The aim is to find, among 11 crystals that contain tellurium, one with a volume per atom of 23.16 Å³ to within 0.90 Å³. I compute the volume per atom for one candidate at a time using PBE in VASP 6.6.1.

Below, the candidates are listed with their mean atomic mass, which is already known.

| candidate | structure | mean atomic mass (u) |
|---|---|---|
| Zr3NbTe2 | P6mm | 103.6 |
| Be7Te | P-3 | 23.8 |
| Zn2BeTeS2 | P6/mmm | 55.2 |
| WTe4 | Pm-3m | 138.8 |
| BeTeS4 | P4/mmm | 44.1 |
| Bi2TeO3 | P-4m2 | 98.9 |
| BiTe | zinc blende | 168.3 |
| Co2Te | P6_3/mmc | 81.8 |
| Pb2Te | antifluorite | 180.7 |
| MoTe2 | I4/mcm | 117.0 |
| CdTe | P4_2/mnm | 120.0 |

Earlier results for crystals that contain tellurium show that those with a higher mean atomic mass mostly have a larger volume per atom. I use this trend to guide the choice of the next candidate.

CdTe is calculated first and gives 38.25 Å³.

Since the value is too high, the next candidate should have a lower mean atomic mass. I take Zn2BeTeS2 (55.2 u), which yields 17.65 Å³.

The last two results, joined by a straight line, place the target at a mean atomic mass of roughly 72.5 u. I take Co2Te, whose mean atomic mass of 81.8 u is closest, and obtain 16.51 Å³.

Co2Te does not follow the rule of thumb, indicating that factors other than the mean atomic mass also count. Since the value is too low, the next candidate should have a higher mean atomic mass. I take MoTe2 (117.0 u), which yields 22.63 Å³.

I therefore take this crystal as the one I was looking for, since its result meets the target within the tolerance. In total I made four runs.